The strain normal to the plane of YNbO4 (P2/c) is to be brought to 1.9 %, with a tolerance of 0.2 %, by varying the biaxial strain in the (010) plane. All values are obtained from PBEsol calculations in GPAW 26.7.0. The settings at which a calculation may be performed are restricted to -2, -1, +1 and +2 %.

A first run is made at +2 %, and a value of -1.8 % is obtained. The next setting is fixed by the observation that a crystal that is stretched in a plane usually gets thinner across it. As the present value is too low, the run is made at +1 %. It gives -0.9 %. A straight line through the last two runs reaches the target at about -2.1 %. The nearest available setting is -2 %, which gives 1.9 %. This value is accepted, as it lies within the tolerance of the target.